Which of 9 crystals of space group P31m has an estimated Vickers hardness of 9.7 GPa, within 0.5 GPa? I worked through them one at a time with r2SCAN calculations in VASP 6.6.1. From earlier calculations I already had the mean nearest-neighbour distance of each candidate:

| candidate | mean nearest-neighbour distance (Å) |
|---|---|
| AlGa2In3Sb6 | 2.7101 |
| Al6As5N | 2.2226 |
| Ga6As5N | 2.2445 |
| Ga6AsN5 | 1.9963 |
| Al2InSi3C3N3 | 1.8632 |
| GaIn5N6 | 2.0729 |
| Si6Ge5C | 2.1866 |
| AlIn2Si3C3N3 | 1.8792 |
| GaIn5As6 | 2.5647 |

In earlier results for crystals of space group P31m, the ones with a larger mean nearest-neighbour distance mostly had a lower estimated Vickers hardness, which is what I used here.

The first candidate is AlGa2In3Sb6, and its estimated Vickers hardness comes out as 4.0 GPa. To bring the value up, GaIn5As6 is chosen for its smaller mean nearest-neighbour distance (2.5647 Å). Result: 4.7 GPa. That is too low. The next candidate has a smaller mean nearest-neighbour distance. It is Ga6As5N, at 2.2445 Å, and it gives 8.0 GPa. The straight line through the last two points hits the target around a mean nearest-neighbour distance of 2.0795 Å. GaIn5N6 is closest among the rest, with 2.0729 Å, and gives 9.6 GPa. So this crystal is the answer, after four runs.